At which thickness of a film with (001) faces does the mean nearest-neighbour distance of SnC (rock salt) come to 2.2963 Å, within 0.0020 Å? This was determined from PET-OMat-S calculations performed in UPET. Runs are available at 4.7, 7.1, 9.5 and 11.9 Å and at no other settings.

An initial calculation at 9.5 Å returned 2.3441 Å. With the value too high and only one run available, the direction was uncertain, so a second calculation was carried out at 11.9 Å. It gave 2.3460 Å.

Since the change was in the wrong direction, the next run was placed on the other side, at 4.7 Å, which yielded 2.2965 Å. With this value inside the tolerance, the search was concluded.